The following runs, performed with PBEsol in VASP 6.6.1, seek the biaxial strain in the (0001) plane that brings the static permittivity of Na3BrCl2 (P-6m2) to 7.20, with a tolerance of 0.07. Calculations are available only at the following settings: -3, -1.5, 0, +1.5 and +3 %.

A first calculation at 0 % returns 6.41.

As the result falls short of the target and the direction of change is not yet known, a further run follows at +3 %, giving 7.24.

This lies within the tolerance around the target of 7.20, and the search ends after two runs.